The aim was to find the strain along [100] under uniaxial stress at which the volume per atom of TiAl2Co2 (I4mm) reached 12.435 Å³, within 0.009 Å³. This was done with PET-OMAD-S calculations in UPET 0.3.1. Runs were possible at -2, -1, 0, +1 and +2 % and at no intermediate or further settings.

At +2 %, the first run gave 12.521 Å³.

Because stretching a crystal usually gives it more volume, and the value obtained so far was too high, the appropriate next setting was +1 %. It gave 12.483 Å³.

Drawing a straight line through the last two results placed the target near −0.3 %. The closest setting available was 0 %, and it gave 12.440 Å³.

This was within the tolerance, and the search ended there.